Which of 13 crystals that contain lithium has a band gap of 3.1 eV within 0.2 eV? To answer this, candidates were calculated one after another using G0W0@PBE as implemented in VASP 6.6.1. All calculations used structures that had been relaxed beforehand with PBEsol. The following table gives the known mean atomic mass for every candidate.

```
candidate              mean atomic mass (u)
LiI (rock salt)                       66.92
Li2WPbO6 (P4/m)                       50.09
CsLiTe (P4/nmm)                       89.15
LiHO (R3m)                             7.98
Li2YInO4 (I-4m2)                      35.20
LiCSN (P6_3mc)                        16.25
LiTaO3 (Cmcm)                         47.18
LiMgAs (half-Heusler)                 35.39
NaLiAsPN4 (I-4)                       23.98
BaLiBi (P6_3/mmc)                    117.75
LiTa2AgO6 (R3)                        57.27
KLiS2 (P3m1)                          27.54
NaLiTa2O6 (R3)                        48.78
```

Among crystals that contain lithium, a higher mean atomic mass has in earlier results mostly gone with a smaller band gap. The selection of candidates was guided accordingly. For NaLiAsPN4, taken first, the result is 5.6 eV. This is too high, so a crystal with a higher mean atomic mass was chosen next: Li2WPbO6, with a mean atomic mass of 50.09 u. It gives 0.6 eV. The last two results, connected by a straight line, point to a mean atomic mass of around 37.04 u. Of those remaining, LiMgAs lies nearest at 35.39 u and yields 2.0 eV. A linear estimate from the two most recent results places the target near a mean atomic mass of 23.84 u. The nearest remaining candidate is KLiS2, with 27.54 u, which yields 3.1 eV. This crystal meets the requirement, and no further candidates were examined.